**Selection among crystals that contain gallium of a crystal with a prescribed mean nearest-neighbour distance**

The aim is to identify, among 14 crystals that contain gallium, one with a mean nearest-neighbour distance of 2.28 Å within 0.02 Å. The candidates are calculated one after the other with PET-OMAD-S in UPET 0.3.1. The following table gives the mean atomic mass of the candidates, which is available before any calculation is made.

| candidate | structure | mean atomic mass (u) |
|---|---|---|
| La2Sc2Ga2InN7 | Imm2 | 51 |
| AlGaInAs3 | Pmm2 | 73 |
| Al2Ga3Sb4N | Imm2 | 76 |
| AlGaIn2S6 | P1 | 52 |
| GaInSbP | Cm | 84 |
| LiGa2Pd | Heusler | 63 |
| AlGaBP3 | P3m1 | 33 |
| Ga2TeSeS | Cc | 76 |
| Sc2AlGaO6 | R3 | 28 |
| Ga2In3Sb4P | R3m | 100 |
| Ga4Sb2AsP | Cm | 79 |
| AlGa3As3P | Cm | 61 |
| Al2Ga3Sb4As | Imm2 | 83 |
| GaIn2AsP2 | P3m1 | 73 |

The selection makes use of the observation, from earlier results for crystals that contain gallium, that a higher mean atomic mass is mostly accompanied by a larger mean nearest-neighbour distance. For the first candidate, LiGa2Pd, the calculation gives 2.63 Å. Since the value exceeds the target, a candidate with a lower mean atomic mass is chosen, namely Sc2AlGaO6 (28 u). The calculation yields 1.94 Å. If the last two results are joined by a straight line, the target corresponds to a mean atomic mass of about 45 u. Among the remaining crystals, La2Sc2Ga2InN7, at 51 u, lies nearest. It yields 2.19 Å. A straight line through the last two points meets the target at a mean atomic mass of about 59 u. The candidate nearest to this among those left is AlGa3As3P (61 u), which gives 2.41 Å. From a straight line through the two most recent results, a mean atomic mass of about 55 u is expected to meet the target. The next candidate is AlGaIn2S6, whose mean atomic mass of 52 u comes closest, and the result is 2.28 Å. The result lies within the tolerance of the target, so this is the crystal that was looked for, and the search is concluded after five runs.